Using the unnamed code at the r2SCAN+rVV10 level, we calculate the mean nearest-neighbour distance of 15 crystals of space group P3m1 one at a time until a value of 2.02 Å, within 0.04 Å, is found.

Each candidate is listed below together with its mean atomic mass, which is known beforehand.

| candidate | mean atomic mass (u) |
|---|---|
| Si6GeC5 | 25.10 |
| Ga2GeSb2Te7 | 112.40 |
| W2MoS6 | 72.89 |
| HfCuN2 | 67.51 |
| V3RuCN3 | 38.49 |
| Ti4Te3Se3S2 | 72.94 |
| Si3Ge2PbC2 | 57.59 |
| GeSn2Pb5 | 168.26 |
| Ga5InN6 | 45.62 |
| Zn2Cd2SeS3 | 66.34 |
| Hf4Te3Se3S2 | 116.48 |
| Zr4Te3Se3S2 | 87.39 |
| Si2SnC3 | 35.15 |
| WMoSe2S2 | 83.64 |
| SiGe | 50.36 |

In the case of crystals of space group P3m1, earlier work shows that a higher mean atomic mass is largely associated with a larger mean nearest-neighbour distance, and the search is steered accordingly.

Ti4Te3Se3S2 is calculated first and gives 2.58 Å. With the value too high, a lower mean atomic mass is sought, and Si6GeC5 (25.10 u) is selected. It returns 1.92 Å. A straight line through the last two results places the target at a mean atomic mass of about 32.35 u. Of the remaining candidates, Si2SnC3 (35.15 u) comes closest and gives 1.87 Å. Contrary to expectation, Si2SnC3 takes the result further from the target. The mean atomic mass is thus not all that matters, and the search proceeds. Since the result lies below the target, the next candidate should have a higher mean atomic mass. The choice is SiGe (50.36 u), giving 2.38 Å. A linear estimate from the last two results suggests that the target corresponds to a mean atomic mass near 39.62 u. The nearest remaining candidate is V3RuCN3, with 38.49 u, which yields 2.02 Å. The target is reproduced within the tolerance, and this crystal is accordingly selected.